**Screening crystals that contain tin for a given effective hole mass**

Which of 14 crystals that contain tin has an effective hole mass of 3.152 mₑ, within 0.100 mₑ? I calculate the effective hole mass one candidate at a time with r2SCAN in VASP.

Known band gaps from earlier calculations, one per candidate:

| candidate | band gap (eV) |
|---|---|
| Zr3SnO8 (Immm) | 3.19 |
| K2SnO3 (Pnma) | 2.87 |
| SiSn2N4 (spinel) | 2.04 |
| MgSnPbSe3 (P3m1) | 0.38 |
| ZrHf3Sn4S16 (P2/m) | 0.74 |
| ZnSnAsP (I2_12_12_1) | 0.76 |
| SiGe2SnO8 (C2) | 3.60 |
| CaGaSnH (P3m1) | 0.50 |
| SnSiO4 (I4_1md) | 3.26 |
| Si2Ge3SnC6 (Cm) | 1.45 |
| Hf2SnO6 (P-3m1) | 3.26 |
| HfGeSn2O8 (I-4m2) | 1.17 |
| Zn2Sn2As3P (C2) | 0.53 |
| Si5SnC6 (R3) | 2.74 |

Among crystals that contain tin, a larger band gap has mostly gone with a larger effective hole mass in earlier results. This guides which candidate I try next.

The search begins with SiSn2N4, with an effective hole mass of 0.617 mₑ. The result is below the target. Next is SiGe2SnO8, whose band gap is larger at 3.60 eV. It gives 3.094 mₑ. This crystal fits the requirement. Search complete.